## Which of the crystals of three elements has the wanted volume per atom

The aim is to find, among 11 crystals of three elements, one with a volume per atom of 11.22 Å³, within 0.70 Å³. Candidates are calculated one by one with r2SCAN in VASP 6.6.1. Candidates with their known mean atomic mass:

| candidate | mean atomic mass (u) |
|---|---|
| MnCdSe2 (P-3m1) | 81.32 |
| Al5InN6 (Cm) | 27.81 |
| BeSnSb2 (I-42d) | 92.81 |
| Zn5SeS4 (Imm2) | 53.41 |
| LiBiSe3 (R-3c) | 90.57 |
| Al6SbAs5 (P3m1) | 54.86 |
| Al3GaFe2 (C2) | 43.73 |
| NiCu3Ru (I4mm) | 70.08 |
| In4Br3Cl (Cm) | 91.81 |
| MoTe3O12 (P4/mmm) | 41.92 |
| NaLi2As (Heusler) | 27.95 |

The choice is guided by earlier results for crystals of three elements: where the mean atomic mass is higher, the volume per atom is mostly larger as well. First: MnCdSe2. Result: 21.77 Å³. Above the target. Al3GaFe2 has a lower mean atomic mass, 43.73 u, and gives 12.53 Å³. The last two results, joined by a straight line, reach the target at a mean atomic mass of about 38.40 u. Of those left, MoTe3O12 (41.92 u) is closest. It gives 13.28 Å³. MoTe3O12 goes against the rule of thumb: its result lies further from the target. The mean atomic mass alone does not decide. The search goes on. Since the value is too high, NaLi2As is tried next for its lower mean atomic mass of 27.95 u. It gives 16.21 Å³. Contrary to the guide, NaLi2As moves the result away from the target. Other factors besides the mean atomic mass matter here. The search continues. Since the value is too high, Al5InN6 is tried next for its lower mean atomic mass of 27.81 u. It gives 11.17 Å³. The result lies within the tolerance, so this is the crystal being sought.